At what share of Ta replaced by Nb does the band gap of TaNO (C2/m) reach 1.74 eV, within 0.03 eV? Calculations with WC in GPAW answer this question. Before these calculations, the structures were relaxed with r2SCAN. The settings open to calculation are 0, 25, 75 and 100 %.

We begin at 25 %. The result is 1.98 eV. The value exceeds the target. To learn the direction, we try 75 %, which gives 1.74 eV. This value is close enough to the target of 1.74 eV. No further run is needed.